The volume per atom of MnCuO2 (P-1) was to be brought to 11.94 Å³, within 0.03 Å³, by choice of the pressure. The runs used CHGNet 0.3.0 in the chgnet package. Only the settings 0, 1.5, 3 and 4.5 GPa were available for the runs.

At 0 GPa, the first run gave 12.14 Å³. Because pressure lowers the volume per atom and the value so far was too high, the setting 1.5 GPa was tried next. It gave 11.93 Å³.

With this the target was reached within the tolerance. The search took two runs in total. Interpolating between the runs gave about 1.43 GPa for exactly 11.94 Å³.